### Finding the strain along [001] under uniaxial stress that gives NaSi (C2/c) a chosen effective hole mass

We look for the strain along [001] under uniaxial stress that brings the effective hole mass of NaSi (C2/c) to 0.59 mₑ, within 0.01 mₑ, using PBEsol calculations in GPAW. Runs are possible only at the following settings: -2, -1, 0, +1 and +2 %.

Starting at 0 %, the result is 0.61 mₑ. The value is above the target, but one run cannot show the direction. At -2 % the result is 0.66 mₑ. A straight line through the last two runs reaches the target at about +0.8 %. The nearest available setting is +1 %, which gives 0.59 mₑ. That is within the tolerance. The search stops here, after three runs.

Summary of all runs, in chronological order:

```
strain (%)	hole mass (mₑ)
0	0.61
-2	0.66
1	0.59
```